### Finding the pressure that gives Re3B (Cmcm) a chosen density

In this part I wanted to find out at which pressure the density of Re3B (Cmcm) reaches 19.82 g/cm³, within 0.04 g/cm³. To answer this I ran calculations with r2SCAN in VASP 6.6.1. I could only run the calculations at 0, 5, 10, 15 and 20 GPa.

I began with a run at 10 GPa, which gave 19.61 g/cm³. Because pressure raises the density, and my value was too low, I tried 15 GPa next and obtained 19.83 g/cm³. That is close enough to the target of 19.82 g/cm³, and the search ended after two runs. If I interpolate between the runs, exactly 19.82 g/cm³ would be reached at about 14.77 GPa.